In search of the right biaxial strain in the (110) plane: the mean nearest-neighbour distance of Zn2TeS (P-4m2)

For Zn2TeS (P-4m2), I searched for the biaxial strain in the (110) plane that sets its mean nearest-neighbour distance to 2.4651 Å, within 0.0007 Å, using rev-vdW-DF2 in CP2K 2026.2. Only the following settings could be computed: -2.25, -1.5, -0.75 and 0 %.

My first run, at 0 %, gives 2.4685 Å. So far the value was too high. It is well established that stretching a crystal usually moves its atoms apart, so the next setting to try was −1.5 %, and it gave 2.4602 Å. A straight line through the last two runs reaches the target at about −0.61 %. The nearest setting available is −0.75 %, and it gives 2.4649 Å. That result lies within the tolerance, so three runs were all it took.